# Screening crystals that contain indium by bulk modulus

Here the task is to find, among 12 crystals that contain indium, a crystal with a bulk modulus of 126 GPa, within 1 GPa. The bulk modulus is calculated in tblite 0.8.0 with GFN1-xTB, candidate by candidate.

Earlier calculations give the mean nearest-neighbour distance of each candidate, as listed below.

```
candidate    structure  mean nearest-neighbour distance (Å)
In2AsP              C2                               2.5934
GaIn2AsP2         P3m1                               2.5040
GaIn4AsP4          R3m                               2.5312
In3TlAs3P         Amm2                               2.6229
YGa4InN6            Cm                               1.9734
Al4GaInAs6        C222                               2.4241
Al2GaIn4P7         R3m                               2.4741
In3As2P          I-4m2                               2.6070
In2AsP            P3m1                               2.5919
Ga2InP3         P6_3mc                               2.4489
InB5As3N3           Cm                               1.6764
AlGa4InAs5P         Cm                               2.4442
```

Since earlier results for crystals that contain indium mostly pair a larger mean nearest-neighbour distance with a lower bulk modulus, the candidates are chosen accordingly.

Ga2InP3 is taken first, with a result of 72 GPa. The value falls short of the target, so the search moves to a smaller mean nearest-neighbour distance, taking InB5As3N3 (1.6764 Å). Its result is 126 GPa. This crystal meets the target, and the search ends after two runs.